Finding a target density among crystals of space group Amm2 that contain arsenic

Among 10 crystals of space group Amm2 that contain arsenic, we seek one whose density is 4.229 g/cm³, to within 0.060 g/cm³. Runs in tblite 0.8.0 with GFN1-xTB give the density candidate by candidate.

For every candidate, the mean atomic mass is known in advance:

```
candidate     mean atomic mass (u)
Al4SbAs2P                       51
Al2Ga2AsP3                      45
AlB5As6                         44
Al2GaInAs3P                     62
Al10GaInAs12                    56
In4SbAs2P                       95
Ga4SbAs2P                       73
B4AsP2N                         24
Al3InAs2P2                      51
B6AsN5                          17
```

Among crystals of space group Amm2 that contain arsenic, earlier results show that a higher mean atomic mass mostly goes with a higher density. This guides the choice.

The first calculation treats B4AsP2N and yields 3.744 g/cm³.

The result stays under the target. The next candidate, AlB5As6, has a higher mean atomic mass (44 u) and gives 4.046 g/cm³.

From a straight line through the last two points, the target falls at a mean atomic mass of about 56 u. We take Al10GaInAs12 (56 u), the nearest one left, and get 4.228 g/cm³.

This crystal meets the target of 4.229 g/cm³. The search ends after three runs.